For RbLaO2 (R-3m), a minimum optical phonon frequency of 62 cm⁻¹ is wanted, with a tolerance of 1 cm⁻¹. The pressure is changed from run to run, and the minimum optical phonon frequency is calculated each time with PBEsol in VASP. The choice of settings is limited, since a run can be set up only at 0, 2.5, 5 and 7.5 GPa.

The first run is made at 7.5 GPa, and a value of 80 cm⁻¹ is obtained. The search was started at an extreme setting, and the result came out too high. Only one direction is left open. With 5 GPa, the next run yields 75 cm⁻¹. By a linear estimate through the last two points, about -1.5 GPa would be needed. The run is therefore made at 0 GPa, the nearest available setting, and gives 62 cm⁻¹. The difference from the target, 62 cm⁻¹, is now within the tolerance, so the search can be ended.

All runs described above are listed in the table below, in the order in which they were made.

```
pressure (GPa)  min. optical phonon at Γ (cm⁻¹)
7.5                                          80
5                                            75
0                                            62
```